Problem: 12 crystals of space group R-3m that contain cobalt are candidates for a density of 8.032 g/cm³, within 0.200 g/cm³. We calculate them one by one with EAM in LAMMPS 22 Jul 2025. The table below lists the mean atomic mass of each candidate, known in advance.

```
candidate,mean atomic mass (u)
Fe2Co3Ni3,58.1
Fe4Co,56.5
Zr2Co3Ni,69.7
Co3Cu,60.1
Co3NiPd4,82.6
FeCo2Au4,137.4
CoMo,77.4
Co2NiPd,70.7
Co2Cu2Ag,70.6
Co2Ni2Pt,86.1
Ta6Co7,115.2
Co4Ag3Pd,83.2
```

Earlier results for crystals of space group R-3m that contain cobalt show mean atomic mass and density mostly rising together: a higher mean atomic mass, a higher density. The next candidate is chosen accordingly.

Candidate 1 is Co4Ag3Pd, which gives 9.876 g/cm³. Since the value is too high, Zr2Co3Ni follows, its mean atomic mass being lower at 69.7 u. It yields 8.401 g/cm³. The result is above the target, so we move to a lower mean atomic mass and take Fe2Co3Ni3, at 58.1 u. Result: 8.548 g/cm³. Fe2Co3Ni3 goes the wrong way, contrary to the rule of thumb. So mean atomic mass is not the whole story. We go on. To bring the value down, we choose a lower mean atomic mass. Fe4Co has 56.5 u and gives 8.093 g/cm³. This is the crystal sought, found after four runs.